We search 9 crystals of space group P4/mmm for one with an elastic constant C11 of 298 GPa to within 8 GPa. Candidates are calculated one after another using PW91 in SIESTA.

Earlier calculations provide the mean nearest-neighbour distance for every candidate. These values are collected below.

```
candidate  mean nearest-neighbour distance (Å)
LaZnPt2                                   2.84
ScH2F                                     1.96
LuIn2Si                                   3.03
TaVC2                                     2.17
Al2NiRu                                   2.56
LuGaIn2                                   3.15
Sc2PCl3                                   2.54
Al2NiRh                                   2.54
GaH2F                                     1.80
```

For crystals of space group P4/mmm, earlier results indicate that the elastic constant C11 is mostly lower when the mean nearest-neighbour distance is larger. The search makes use of this. The search begins with TaVC2. Its elastic constant C11 is 603 GPa. The value exceeds the target, so we turn to a larger mean nearest-neighbour distance and calculate LuIn2Si (3.03 Å), which yields 100 GPa. A linear estimate from the last two results places the target near a mean nearest-neighbour distance of 2.69 Å. The closest remaining candidate is Al2NiRu (2.56 Å), which yields 293 GPa. This value agrees with the target of 298 GPa within the tolerance, so this crystal is the one looked for.